One candidate at a time, mBJ calculations in VASP 6.6.1 give the band gap of 15 crystals of space group P-4m2 until one reaches 4.835 eV, within 0.200 eV. Geometries were taken from PBE relaxations done before these calculations. Each candidate comes with a known mean atomic mass, as follows:

| candidate | mean atomic mass (u) |
|---|---|
| GaInAs2 | 83.6 |
| Mg2SeS | 39.9 |
| GaBAs2 | 57.6 |
| Al4BiAs3 | 67.7 |
| Zr3HfO8 | 48.3 |
| GaInN2 | 53.1 |
| GaAlSb2 | 85.1 |
| Ga2PN | 46.1 |
| LuTaO4 | 70.0 |
| Zn2TeS | 72.6 |
| In2SbAs | 106.6 |
| YNbO4 | 41.0 |
| AlGaBi2 | 128.7 |
| Hf4SiGeSn2O16 | 54.5 |
| GaInSb2 | 107.0 |

Earlier results for crystals of space group P-4m2 show that a higher mean atomic mass mostly goes with a smaller band gap. This guides the choice. LuTaO4 comes first, with a band gap of 3.986 eV. To bring the value up, the next candidate has a lower mean atomic mass: Hf4SiGeSn2O16 (54.5 u). It returns 4.818 eV. Hf4SiGeSn2O16 meets the target with 4.818 eV, after two runs.